**Finding the biaxial strain in the (0001) plane for a target density of states near the Fermi level in La5Pb3 (P6_3/mcm)**

The question is at which biaxial strain in the (0001) plane the density of states near the Fermi level of La5Pb3 (P6_3/mcm) reaches 1.03 states/eV per atom, within 0.01 states/eV per atom. Calculations with PBE in VASP answer it. Calculations are available only at -1.2, 0, +1.2 and +2.4 %.

The first run is at 0 %. It gives 1.09 states/eV per atom. The first value lies above the target. One run cannot tell which way to move. A second run at +2.4 % gives 1.20 states/eV per atom. A linear estimate from the last two runs puts the target near -1.3 %. The closest setting that can be used is -1.2 %. The run there gives 1.04 states/eV per atom. This is within the tolerance of the target. The search stops here.